The aim is to find the strain along [100] under uniaxial stress that gives Ni4SiGe3 (Cm) a volume per atom of 13.226 Å³, to within 0.008 Å³. Runs with PET-OMat-S in UPET 0.3.1 settle the question. Runs are available only at the following settings: -2.4, -1.6, -0.8 and 0 %.

Starting at -0.8 %, the calculation gives 13.276 Å³. Going to -2.4 % is the natural next step, because the value is too high and stretching a crystal usually gives it more volume. The run at -2.4 % gives 13.174 Å³.

A linear estimate based on the last two runs suggests -1.58 %. Since -1.6 % is the nearest setting available, that is where the next run goes. It gives 13.226 Å³. That is within the tolerance, so the search ends here.

The table below lists all of these runs in the order in which they were made.

| strain (%) | volume per atom (Å³) |
|---|---|
| -0.8 | 13.276 |
| -2.4 | 13.174 |
| -1.6 | 13.226 |